We have 9 crystals that contain sulfur. We want one with a minimum direct gap of 2.47 eV, give or take 0.20 eV. Each candidate is calculated in turn with evGW0@r2SCAN in VASP 6.6.1. The crystal structures were relaxed beforehand with HSE06+D3.

The mean atomic mass is available for all candidates:

```
candidate  structure  mean atomic mass (u)
GaS         P6_3/mmc                  50.9
H4CSN2        Pmc2_1                   9.5
La2Te2S         R-3m                 113.0
W2TeSe2S        P3m1                 114.2
CS2           rutile                  25.4
MoS2        P6_3/mmc                  53.4
Bi2Te2S         R-3m                 141.0
SnS2          P6_3mc                  60.9
SO2             Aea2                  21.4
```

Among crystals that contain sulfur, a higher mean atomic mass mostly goes with a smaller minimum direct gap. Earlier results show this. It guides which candidate to try next.

1. First candidate: GaS, with a minimum direct gap of 3.37 eV.
2. The last result is too high. So the next candidate has a higher mean atomic mass: SnS2, at 60.9 u. It gives 2.90 eV.
3. Too high. The next choice is La2Te2S, whose mean atomic mass is higher, at 113.0 u. Its result is 2.42 eV.

This is the crystal we were looking for. Its result matches the target, 2.47 eV.